### A search through crystals that contain copper for a given Fermi velocity

There are 15 crystals that contain copper to choose from. We look for one with a Fermi velocity of 3.3 ×10⁵ m/s, within 0.3 ×10⁵ m/s. The Fermi velocity is calculated with PBE in SIESTA, one candidate at a time. The mean nearest-neighbour distance of each candidate was calculated earlier. The next table gives these values.

```
candidate           mean nearest-neighbour distance (Å)
Al2CuAg (R3m)                                    2.6708
NiCu2Ag (P2/m)                                   2.6366
AlCuRu (I4mm)                                    2.5631
Ga2CuPt (P4/mmm)                                 2.6973
CuSn (NiAs type)                                 2.6399
AlCuAg (P3m1)                                    2.6506
CuAuO2 (R-3m)                                    1.9169
Cu2Pt (CdI2 type)                                2.5861
ZrCu (P4/nmm)                                    2.7253
Al3Cu (Cu3Au type)                               2.7798
Ti2NiCu (P4/mmm)                                 2.6163
Cu2Ir (CdI2 type)                                2.5823
NiCuPdSn (F-43m)                                 2.6824
CuMo (P4/mmm)                                    2.5873
NiCuPt (P3m1)                                    2.5541
```

The choice is guided by earlier results for crystals that contain copper. In those, the mean nearest-neighbour distance and the Fermi velocity mostly increase together. A larger mean nearest-neighbour distance therefore points to a higher Fermi velocity.

First comes Al2CuAg. The calculated Fermi velocity is 9.2 ×10⁵ m/s.

This is too high. So we pick a crystal with a smaller mean nearest-neighbour distance: NiCuPt, with 2.5541 Å. It gives 3.0 ×10⁵ m/s.

The tolerance is met. We have found the crystal we were looking for.